This record addresses the following question: which of 14 crystals that contain oxygen has a band gap of 2.7 eV, within 0.1 eV? The band gap is calculated for one candidate at a time with LDA in CP2K.

Values of formation energy from earlier calculations are available for all candidates and are shown here.

\begin{tabular}{lr}
\hline
candidate & formation energy (eV/atom) \\
\hline
ZnSn3O4 (Pmm2) & -1.32 \\
Si3SnO8 (P3m1) & -2.49 \\
Y2VPO8 (I-4m2) & -3.34 \\
YInCO (P6\_3mc) & -1.25 \\
Mg3PbO4 (I4mm) & -2.02 \\
CaMgCo4O8 (Amm2) & -1.75 \\
Zn5CdS5O (P3m1) & -0.91 \\
ScNiO3 (P4mm) & -2.15 \\
ScGa2InO6 (P-3m1) & -2.50 \\
Al3GaO6 (R-3) & -2.98 \\
ScAlO3 (I4/mcm) & -3.49 \\
LaYSc2O6 (I-42m) & -3.79 \\
KCdCO3F (P-6m2) & -1.91 \\
Al2SnPbO6 (R3) & -2.33 \\
\hline
\end{tabular}

For crystals that contain oxygen, earlier results indicate that formation energy and band gap mostly move in opposite directions. Candidates with a higher formation energy are therefore expected to have a smaller band gap.

For Mg3PbO4, the first crystal calculated, the band gap is 2.4 eV.

This result is too low. A crystal with a lower formation energy is therefore next. This is ScNiO3, with a formation energy of -2.15 eV/atom. It gives 0.0 eV.

The result for ScNiO3 does not follow the rule of thumb and lies further from the target. The formation energy alone is thus an incomplete guide. Since the result is below target, ScAlO3 is chosen for its lower formation energy of -3.49 eV/atom. It gives 2.7 eV.

With this result the target of 2.7 eV is met within the tolerance, and this crystal is therefore the answer.